Finding the biaxial strain in the (001) plane that gives Hg6Te3SeS2 (Cm) a chosen strain normal to the plane

The goal here is to find the biaxial strain in the (001) plane at which Hg6Te3SeS2 (Cm) has a strain normal to the plane of -1.2 %, within 0.2 %. We answer this with LDA, using VASP 6.6.1. The runs can only be made at the following settings: -2, -1, +1 and +2 %.

The search begins with a run at +2 %, which gives -2.5 %. At this point the value is too low. It is known that a crystal that is stretched in a plane usually gets thinner across it, so the search moves to -1 %. The result there is 1.2 %. A straight line through the last two runs reaches the target at about +0.9 %. The nearest available setting is +1 %, which gives -1.2 %. Since this is close enough to -1.2 %, the search is complete.